Out of 14 crystals with the rock-salt structure, I looked for one with a band gap of 5.01 eV, within 0.40 eV. Each candidate was calculated in turn using TASK in GPAW. The geometries come from an earlier relaxation with r2SCAN. The following table lists the known mean atomic mass of each candidate.

```
candidate	mean atomic mass (u)
MgO	20.15
NaBr	51.45
SrS	59.84
TlCl	119.91
BaS	84.70
MgTe	75.95
KCl	37.27
SnO	67.35
SnS	75.38
BaSe	108.15
NaCl	29.22
PbSe	143.09
SrO	51.81
LiCl	21.20
```

Among crystals with the rock-salt structure, previous results show that the band gap is mostly smaller where the mean atomic mass is higher, so the choice was guided by the mean atomic mass.

First, SnO was calculated, and the result is 0.00 eV. As this is too low, a crystal with a lower mean atomic mass was needed, and MgO, at 20.15 u, gives 7.54 eV. The last two results give a linear estimate of about 35.99 u for the mean atomic mass. Among those left, KCl comes nearest at 37.27 u, and its result is 8.76 eV. The result for KCl moved away from the target, against the rule of thumb, so the mean atomic mass is clearly not all that matters. The search continues below. Since the result is too high, I moved to SrS, whose mean atomic mass is higher at 59.84 u, and this gives 4.05 eV. Based on a straight line through the last two results, the mean atomic mass needed is about 55.24 u. The closest remaining candidate is SrO (51.81 u), giving 5.00 eV. This lies close enough to the target of 5.01 eV, so the search ended with this crystal after five runs.